Finding a crystal with a given phonon-limited resistivity at 300 K among crystals of space group P4/mmm

We had 10 crystals of space group P4/mmm and wanted one with a phonon-limited resistivity at 300 K of 75.82 μΩ cm, give or take 2.00 μΩ cm. Each candidate took its own PBEsol calculation in the unnamed code, one after the other.

The table below gave the Drude plasma energy for every candidate, taken from earlier calculations.

| candidate | Drude plasma energy (eV) |
|---|---|
| Ru2WMo | 8.708 |
| TaAl2Cu | 5.048 |
| RhW | 7.234 |
| Zr2TiAl | 4.819 |
| TaAl2Rh | 5.259 |
| ZrHfB2 | 6.926 |
| TaW2Mo3 | 7.291 |
| TiAg3 | 5.379 |
| TiAlMo2 | 4.699 |
| La2Y2O | 4.199 |

Earlier work on crystals of space group P4/mmm had shown that a higher Drude plasma energy mostly meant a lower phonon-limited resistivity at 300 K, so we chose accordingly.

We started with Ru2WMo, which gave 13.48 μΩ cm.

That was too low, so the next crystal had a lower Drude plasma energy. It was Zr2TiAl, with 4.819 eV, and it gave 51.50 μΩ cm.

The value was too low. Next came La2Y2O, a crystal with a lower Drude plasma energy (4.199 eV), and it gave 75.64 μΩ cm.

That result met the target, and we were done after three runs.